**Protocol: the pressure needed for a target minimum direct gap of Li2Te (antifluorite)**

Aim: the pressure that brings the minimum direct gap of Li2Te (antifluorite) to 3.89 eV, within 0.03 eV. Method: PBEsol in GPAW 26.7.0. I can run the calculations only at the following settings: 0, 2, 4 and 6 GPa.

The first run, at 0 GPa, gives 3.21 eV. 4 GPa is my second choice: the first run sat at one end of the available settings and returned a value that was too low, so the remaining options all lie on one side. The run with 4 GPa gives 3.70 eV.

The linear estimate from the last two runs is about 5.6 GPa. The closest setting is 6 GPa. It gives 3.89 eV. With this the target is met, and I close the search after three runs.

Below, the runs described in this protocol are given in the order in which I made them.

```
pressure (GPa)  minimum direct gap (eV)
0                                  3.21
4                                  3.70
6                                  3.89
```